At which biaxial strain in the (001) plane does the Fermi velocity of ZrCrN2 (P4/mmm) come to 5.204 ×10⁵ m/s? The answer is found by calculations with PBE in VASP 6.6.1. A deviation of up to 0.010 ×10⁵ m/s is accepted. Calculations are restricted to the settings 0, +0.75, +1.5 and +2.25 %.

A first calculation is made at 0 %. It returns 5.528 ×10⁵ m/s. An extreme setting was used first. Its result is too high. This leaves the settings on one side only. The workflow selects +1.5 % from them and obtains 5.235 ×10⁵ m/s. The last step fell short. The search continues past it, at +2.25 %. The calculation gives 5.204 ×10⁵ m/s. This meets the tolerance. The workflow ends the search.